# Finding the biaxial strain in the (001) plane at which ZnIn2Se4 (I-4) reaches a target band gap

For ZnIn2Se4 (I-4), the biaxial strain in the (001) plane is varied until the band gap comes to 0.899 eV, within 0.005 eV. The calculations use PBEsol in the unnamed code. The available settings are -2, -1, 0, +1 and +2 %, and runs at any other setting are not possible.

A first calculation at 0 % yields 0.927 eV.

This is above the target. One run does not show which way to go, so a second run is made at +2 %. It gives 0.960 eV.

The last two results, joined by a straight line, reach the target at about -1.7 %. At -2 %, the nearest available setting, the result is 0.866 eV.

From the last two runs, a linear estimate gives roughly -0.6 %. The closest setting that can be used is -1 %. It yields 0.899 eV.

This matches the target within tolerance. Four runs in total.